The question is simple to state: what strain along [0001] under uniaxial stress gives YSc2InN4 (R-3m) a static permittivity of 46.7, to within 0.2? Calculations with PBEsol in VASP provide the answer. I can only run the calculation at the following settings: -3.6, -2.4, -1.2 and 0 %.

I start with a run at 0 % and obtain 51.7. My first run used a setting at the end of the range, and its value came out too high. Only settings on one side remain, so I try −2.4 % next, which gives 47.9. From the last two runs, a straight line suggests about −3.2 %. I take −3.6 %, the nearest available setting, which gives 46.8. The result is close enough to the target, so I end the search after three runs.